Which of 12 crystals of space group P3m1 that contain carbon has a density of states near the Fermi level of 0.141 states/eV per atom, within 0.009 states/eV per atom? Candidates are calculated one at a time with LDA using CP2K.

The table below lists the volume per atom of each candidate. These values come from earlier calculations.

```json
[
  {"candidate": "SiSn3C2", "volume per atom (Å³)": 17.891},
  {"candidate": "Si3C", "volume per atom (Å³)": 14.147},
  {"candidate": "Ge6SnC", "volume per atom (Å³)": 20.088},
  {"candidate": "SiGe2C", "volume per atom (Å³)": 15.742},
  {"candidate": "GeSn2C", "volume per atom (Å³)": 20.762},
  {"candidate": "Si4Ge2SnC3", "volume per atom (Å³)": 14.167},
  {"candidate": "SiGePbC", "volume per atom (Å³)": 18.632},
  {"candidate": "Si4SnPbC4", "volume per atom (Å³)": 14.119},
  {"candidate": "Si2GeC", "volume per atom (Å³)": 14.481},
  {"candidate": "SiGeC", "volume per atom (Å³)": 15.267},
  {"candidate": "SiGe3C2", "volume per atom (Å³)": 14.619},
  {"candidate": "MoSiC2", "volume per atom (Å³)": 11.251}
]
```

Among crystals of space group P3m1 that contain carbon, a larger volume per atom usually goes with a lower density of states near the Fermi level. The search uses this to pick the next candidate. The first candidate is Si4Ge2SnC3. Its density of states near the Fermi level comes out as 0.188 states/eV per atom. The value is too high. The next crystal, SiGeC, has a larger volume per atom of 15.267 Å³. The result is 0.182 states/eV per atom. This lies above the target. Next is SiGe2C, whose volume per atom is larger, at 15.742 Å³. Its result is 0.140 states/eV per atom. The result is within the tolerance of the target. This crystal is the answer, found after three runs.